Selecting from tin-doped crystals by substitution energy

Among 8 tin-doped crystals, which one has a substitution energy of 1.75 eV, within 0.06 eV? To answer this, we calculate the substitution energy with PBEsol in VASP 6.6.1, one candidate after another.

We begin with known results. Earlier calculations provide the distance to the site's neighbours of each candidate, as listed below.

| candidate | crystal structure | defect | mean distance to neighbours (Å) |
|---|---|---|---|
| Al3Sb2As | P3m1 | Sn-doped, cell of 24 atoms | 2.7635 |
| Ga2InN3 | I-4m2 | Sn-doped, +2% biaxial strain in the (001) plane, cell of 30 atoms | 2.0986 |
| Si3Ge3N8 | Pm | Sn-doped, cell of 28 atoms | 1.9821 |
| In2BiSb | – | Sn-doped, sheet, cell of 24 atoms | 3.1322 |
| NbAl6W | Cmmm | Sn-doped, cell of 32 atoms | 2.8658 |
| CdGeP2 | I-42d | Sn-doped, cell of 32 atoms | 2.4968 |
| Al4GaSb2As3 | R3m | Sn-doped, cell of 30 atoms | 2.6031 |
| AlInAsP | R3m | Sn-doped, cell of 28 atoms | 2.5880 |

For tin-doped crystals, earlier results indicate that the distance to the site's neighbours and the substitution energy tend to move in opposite directions. This informs which candidate to try.

The first candidate is Sn-doped AlInAsP. Its substitution energy comes out as 1.10 eV. The result lies below the target. We therefore turn to a crystal with a smaller distance to the site's neighbours: Sn-doped Ga2InN3, at 2.0986 Å. Its value is 1.73 eV. With this result the target is met. The search ends here.